The aim is to find the pressure at which GaBSbN (R3m) has a lattice parameter a of 3.484 Å to within 0.006 Å, using PET-MAD-S 1.6 in UPET. The settings open to us are limited to 0, 3, 6, 9 and 12 GPa.

A first calculation at 3 GPa yields 3.454 Å. Because pressure usually shortens the lattice parameters, a result that is too low calls for a move towards 0 GPa. That run gives 3.488 Å.

Close enough to 3.484 Å, so the search is complete. Between the runs, an exact 3.484 Å corresponds to roughly 0.35 GPa.